We ask what share of Cd replaced by Zn brings the band gap of HgCdTe2 (P3m1) to 0.61 eV, allowing a deviation of 0.01 eV. The answer is sought through calculations with HSE06 in VASP 6.6.1. It should be said that the structures were not relaxed in these calculations but had been relaxed beforehand with PBEsol. Only the settings 0, 25, 50, 75 and 100 % are open to calculation, which means that the value in question has to be located within this fixed set.

A first calculation at 50 % yields 0.72 eV. The result exceeds the target. With only one run it is not yet known which way the setting should change, so a second run follows at 100 %, and it yields 0.75 eV. The last step went the wrong way, so the next run is made on the other side, at 25 %. It gives 0.67 eV. Since the last step moved towards the target without reaching it, the setting is carried on to 0 %, which yields 0.61 eV. The value is within the tolerance, so the search stops at this point.